# The maximum zone-centre phonon frequency without LO shift of MgCu2 (cubic Laves) as a function of biaxial strain in the (001) plane

For MgCu2 (cubic Laves), we need the biaxial strain in the (001) plane at which its maximum zone-centre phonon frequency without LO shift comes to 302.60 cm⁻¹ within 1.00 cm⁻¹. We find it with PBEsol runs in the unnamed plane-wave code. Only the settings -2, -1, 0, +1 and +2 % are available for runs.

A first run at -1 % returns 320.99 cm⁻¹. That is too high, and one run does not show which way to go, so a second run follows at +1 %. It gives 308.21 cm⁻¹.

From a straight line through the two latest results, the target should lie near +1.9 %. The closest setting, +2 %, gives 302.09 cm⁻¹. That is close enough to the target of 302.60 cm⁻¹, and the search stops here.

The runs described above are listed below in the order they were made.

```
strain (%)  max. phonon at Γ, no LO shift (cm⁻¹)
-1                                        320.99
1                                         308.21
2                                         302.09
```